Search among crystals of space group P2_1/c by volume per atom

Which of 9 crystals of space group P2_1/c has a volume per atom of 9.903 Å³, within 0.600 Å³? The volume per atom is calculated for one candidate at a time with HSE06+D3 in VASP 6.6.1. Known values of mean atomic mass for all candidates:

\begin{tabular}{lr}
\hline
candidate & mean atomic mass (u) \\
\hline
C5Br4 & 42 \\
SiS2 & 31 \\
SiH3F & 10 \\
H4CSN2 & 10 \\
H4C5 & 7 \\
SnS2 & 61 \\
CdH6C2 & 16 \\
GeS2 & 46 \\
H4SeCN2 & 15 \\
\hline
\end{tabular}

Guiding the choice is a trend seen in earlier results for crystals of space group P2_1/c: a higher mean atomic mass mostly goes with a larger volume per atom.

The first candidate is H4CSN2, with a volume per atom of 11.884 Å³. Since the result is too high, the next candidate has a lower mean atomic mass. H4C5, with 7 u, gives 9.533 Å³. The target of 9.903 Å³ is met within the tolerance by this crystal, and no further candidates are needed.